Finding the biaxial strain in the (001) plane that gives Si (diamond) the wanted band gap

What we want is the biaxial strain in the (001) plane at which Si (diamond) has a band gap of 0.43 eV, give or take 0.01 eV. To find it, we run rVV10 calculations in Quantum ESPRESSO. Here the choice is fixed in advance: a run is possible at -2.4, -1.6, -0.8 and 0 % and at no other setting.

We start at 0 % and get 0.70 eV.

Look at where we started: an end of the range, and the value was already too high. Only one direction is left, so we go to -0.8 %, which gives 0.61 eV.

If the change were linear, the target would be at about -2.40 %. Nearest to that is -2.4 %, and the run there gives 0.43 eV.

So -2.4 % is our answer, with 0.43 eV, found in three runs.